Which of 14 crystals of two elements has a density of states near the Fermi level of 1.5 states/eV per atom, within 0.1 states/eV per atom? To answer this, the density of states near the Fermi level is calculated for one candidate at a time with PBE+D2 in Quantum ESPRESSO. Before these calculations, the crystal structures were relaxed with PBEsol.

Known values of mean atomic mass for the candidates are as follows.

```
candidate   structure  mean atomic mass (u)
Li2Si            R-3m                    14
CuO          P4_2/mmc                    40
Al4Ag            I4/m                    43
Cu3Pd      Cu3Au type                    74
CoCu2       CdI2 type                    62
FeCo2           P-3m1                    58
Ti2Ag          I4/mmm                    68
MnNi3      Cu3Au type                    58
MgAl4             P-1                    26
VZn3       Cu3Au type                    62
VNi3           I4/mmm                    57
V2O5           I4/mmm                    26
CoRh             R-3m                    81
NbN         NiAs type                    53
```

For crystals of two elements, previous results indicate that the mean atomic mass and the density of states near the Fermi level tend to rise together, a higher mean atomic mass mostly accompanying a higher density of states near the Fermi level. The next candidate is chosen with this in mind. First, MgAl4 is calculated, giving a density of states near the Fermi level of 0.4 states/eV per atom. The value is too low. A crystal with a higher mean atomic mass is taken next, CoRh (81 u), and gives 1.4 states/eV per atom. The search therefore ends here, after two runs, with this crystal as the answer.